We're looking among 9 crystals that contain aluminium for one with a band gap of 0.66 eV, to within 0.04 eV. We work through them one by one, using PBE in CP2K. The geometries come from an earlier relaxation with PBEsol.

We start from the mean atomic mass of each candidate, which is already known:

```
candidate,structure,mean atomic mass (u)
AlGa2In2P5,R3m,55
Al5SbAsP3,Pm,42
Al2InSb5N8,I-4m2,56
AlCu,P3m1,45
Al2Cu3Ag3,R-3m,71
Al2In3As4N,R3m,71
AlGaAg6F12,R-3m,49
TiMnAl2O6,R3,25
Ga3AlAs4,Pmm2,67
```

In crystals that contain aluminium, the trend from earlier results is that the band gap is mostly smaller where the mean atomic mass is higher. We'll let that guide the choice. First up is AlCu: 0.00 eV. This is too low. A crystal with a lower mean atomic mass is next. This is TiMnAl2O6, with a mean atomic mass of 25 u. It gives 0.95 eV. Too high. Next is Al5SbAsP3, whose mean atomic mass is higher at 42 u, and it gives 0.67 eV. That matches the target of 0.66 eV within the tolerance, so this crystal is the one we wanted.